**Ti2SnPbO6 (P4/mmm): finding the pressure that gives the wanted mean nearest-neighbour distance**

For Ti2SnPbO6 (P4/mmm), which pressure gives a mean nearest-neighbour distance of 2.1087 Å? A result within 0.0008 Å counts. We find out with PBEsol in Quantum ESPRESSO. Keep the available settings in mind. They are 0, 1.5, 3 and 4.5 GPa, and nothing in between.

At 0 GPa, the first run gives 2.1137 Å. The last value was too high. Since pressure usually brings the atoms closer together, the right move is toward 1.5 GPa. The result there is 2.1084 Å. The search ends here, after two runs, since this result meets the target within the tolerance.